# Tuning the volume per atom of AlGa2InO6 (Cm) by pressure

At what pressure is the volume per atom of AlGa2InO6 (Cm) equal to 11.03 Å³, within 0.06 Å³? MACE-MPA-0+D3(BJ) calculations in MACE 0.3.16 give the answer. The available settings are 0, 3, 6, 9 and 12 GPa, and no others can be run.

Starting at 9 GPa gives 10.15 Å³. 6 GPa comes next, because pressure lowers the volume per atom and the value so far is too low. It gives 10.31 Å³. The step helped but not enough. Going further, to 3 GPa, gives 11.01 Å³. This is within the tolerance of the target, so the search ends.